## Finding the strain along [0001] under uniaxial stress at which CdSe (wurtzite) reaches a target maximum zone-centre phonon frequency without LO shift

For CdSe (wurtzite), the aim is to find the strain along [0001] under uniaxial stress at which the maximum zone-centre phonon frequency without LO shift comes to 178.1 cm⁻¹, within 0.7 cm⁻¹, using PBEsol calculations in GPAW. Within this work, runs are possible at -3, -1.5, 0, +1.5 and +3 % and at no other settings.

With 0 % as the first setting, the result is 185.7 cm⁻¹.

This is too high, and a single run does not show which way to go, so a second run is made at -1.5 %. It gives 188.9 cm⁻¹.

Linear estimation from the last two runs gives about +3.6 %. Of the available settings, +3 % lies nearest, and it yields 177.9 cm⁻¹.

This is within the tolerance, so the search ends here.

The table below lists all runs described above, in the order in which they were carried out.

| strain (%) | max. phonon at Γ, no LO shift (cm⁻¹) |
|---|---|
| 0 | 185.7 |
| -1.5 | 188.9 |
| 3 | 177.9 |